Using LDA in GPAW, we calculate the degree of spin polarisation near the Fermi level of 8 crystals that contain selenium one at a time until one comes to 42 %, within 2 %. Before these calculations, the structures were relaxed with a different method, PBE. Each candidate comes with a known mean atomic mass, as listed below.

\begin{tabular}{lrr}
\hline
candidate & structure & mean atomic mass (u) \\
\hline
Cr3Se4 & C2/m & 67.4 \\
MnCuSe2 & P3m1 & 69.1 \\
FeSe & NiAs type & 67.4 \\
IrMoTe2Se2 & P2/m & 116.9 \\
CdNiAg3Se4 & P-43m & 90.1 \\
CoCuSe2 & P3m1 & 70.1 \\
NaVSe2 & R-3m & 58.0 \\
VSe & NiAs type & 65.0 \\
\hline
\end{tabular}

To choose the next candidate, we rely on a trend seen in earlier results for crystals that contain selenium: a higher mean atomic mass mostly comes with a lower degree of spin polarisation near the Fermi level.

1. Starting with CdNiAg3Se4, we get 0 %.
2. Too low, so we move to a lower mean atomic mass and try VSe (65.0 u). Its result is 46 %.
3. To bring the result down, we choose Cr3Se4, whose mean atomic mass is higher at 67.4 u. The calculation gives 43 %.

This crystal meets the target of 42 % within the tolerance, which ends the search after three runs.